Out of 11 crystals of two elements, we look for one with a Debye temperature of 327 K, within 20 K, and compute the Debye temperature one candidate at a time with PET-OMat-S in UPET 0.3.1. The table gives the mean atomic mass of each candidate, which we know from the start:

| candidate | structure | mean atomic mass (u) |
|---|---|---|
| PdPt | P4/mmm | 151 |
| PtPb2 | I4/mcm | 203 |
| AlCu | P4/mmm | 45 |
| Si7C5 | Cm | 21 |
| NiH | rock salt | 30 |
| InSn3 | I4/mmm | 118 |
| Si9Sn | I-4 | 37 |
| Ge3N4 | Fd-3m | 39 |
| Ge7C | P-43m | 65 |
| InNi3 | Pmmm | 73 |
| Lu2Se3 | Immm | 117 |

Earlier results for crystals of two elements show that those with a higher mean atomic mass mostly have a lower Debye temperature. We use that to pick which candidate to try.

1. We try Si7C5 first and find 597 K.
2. Since we're above the target, we try Lu2Se3, with its higher mean atomic mass of 117 u. It gives 214 K.
3. We take a linear estimate through the last two results: a mean atomic mass of about 89 u. The best match left is InNi3, at 73 u, which gives 314 K.

So this is the crystal we are looking for, and we stop after three runs.